Among 11 crystals of three elements, I look for one with a density of states near the Fermi level of 0.29 states/eV per atom, within 0.01 states/eV per atom, calculating one candidate at a time with r2SCAN in the unnamed code. The geometries are those relaxed with rVV10, a separate step with another method.

The table below lists the mean atomic mass of each candidate, which is already known.

| candidate | structure | mean atomic mass (u) |
|---|---|---|
| TaWTe4 | P-6m2 | 146 |
| TaWO4 | P-6m2 | 71 |
| GeSn4C3 | P3m1 | 73 |
| TaWSe4 | P-6m2 | 113 |
| HfVS4 | C2/m | 60 |
| TiSnSe4 | P2/m | 80 |
| AlAs2P | P-3m1 | 52 |
| NbWTe4 | Cm | 131 |
| IrOsTe4 | P2/m | 149 |
| SiSBr2 | C2/m | 55 |
| AlInAs2 | P-3m1 | 73 |

Earlier results for crystals of three elements show that those with a higher mean atomic mass mostly have a higher density of states near the Fermi level, and I use that to guide the choice. The first candidate is TaWO4, with a density of states near the Fermi level of 0.50 states/eV per atom. That is too high, so I take a crystal with a lower mean atomic mass next: AlAs2P, whose mean atomic mass is 52 u. It gives 0.22 states/eV per atom. A straight line through the last two results puts the target at a mean atomic mass of about 57 u. Of the crystals left, SiSBr2 comes nearest (55 u), and it gives 0.29 states/eV per atom. This meets the target 0.29 states/eV per atom within the tolerance, and the search ends with this crystal.